## Target minimum direct gap across crystals that contain gallium

The aim is to find, among 15 crystals that contain gallium, one with a minimum direct gap of 0.77 eV, within 0.09 eV. Candidates are calculated one by one with PBEsol in VASP 6.6.1. The formation energy of every candidate is known from earlier calculations:

| candidate | formation energy (eV/atom) |
|---|---|
| Ga3AlN4 (Pm) | −0.8464 |
| LaGaO3 (I4/mcm) | −2.8055 |
| Ga2CdO4 (R3m) | −1.6623 |
| ScAl6GaN8 (C2/m) | −1.2777 |
| K2GaAgCl6 (Fm-3m) | −1.3480 |
| YAl2Ga4InN8 (Pm) | −0.7897 |
| ScGa4InN6 (Cm) | −0.6678 |
| ScAl2GaSe6 (R3) | −0.8915 |
| Ga5SbAs2P2 (Cm) | −0.2863 |
| AlGa4InP6 (Cm) | −0.3778 |
| AlGa4Sb5 (Imm2) | −0.1159 |
| GaAlAs2 (F-43m) | −0.3710 |
| ScAl2Ga3N6 (P31m) | −1.0909 |
| Al2GaSb2P (Imm2) | −0.1979 |
| Ba2Ga2HgO6 (R-3m) | −1.7744 |

In earlier results for crystals that contain gallium, those with a higher formation energy mostly have a smaller minimum direct gap. The choice of candidate follows this trend. The search starts with ScAl2GaSe6, which gives 0.90 eV. Above the target. Next is YAl2Ga4InN8, whose formation energy is higher at −0.7897 eV/atom, giving 1.46 eV. The result for YAl2Ga4InN8 moved away from the target, against the rule of thumb, so the formation energy is not all that counts. The search goes on. Since the result lies above the target, Ga5SbAs2P2 comes next, with a higher formation energy of −0.2863 eV/atom. Its value is 0.49 eV. Linear estimate: a formation energy of about −0.4316 eV/atom. Nearest remaining candidate: AlGa4InP6, at −0.3778 eV/atom, giving 1.24 eV. This is too high, so the next candidate has a higher formation energy: GaAlAs2, at −0.3710 eV/atom. It gives 0.79 eV. With this result, the crystal sought is found after five runs.